A numerical search through crystals of space group R3m for a wanted volume per atom

Which of 13 crystals of space group R3m has a volume per atom of 12.3 Å³, within 0.6 Å³? I calculate the volume per atom candidate by candidate with PBE in the unnamed code. The mean atomic mass is already known for each candidate:

| candidate | mean atomic mass (u) |
|---|---|
| CaO | 28.0 |
| NaF | 21.0 |
| SbSe3 | 89.7 |
| Ti4C3 | 32.5 |
| K3TaO3 | 49.5 |
| B | 10.8 |
| HfSiO4 | 45.1 |
| SrO | 51.8 |
| GeSe5 | 77.9 |
| GeSnP6 | 47.1 |
| CsI | 129.9 |
| MgO | 20.2 |
| Si3C | 24.1 |

Earlier results for crystals of space group R3m show that those with a higher mean atomic mass mostly have a larger volume per atom. I use this to guide the choice of the next candidate.

I begin with K3TaO3 and obtain a volume per atom of 26.5 Å³. Since the result exceeds the target, I choose MgO, with a lower mean atomic mass of 20.2 u. It yields 12.3 Å³. This is the crystal sought. The search is complete.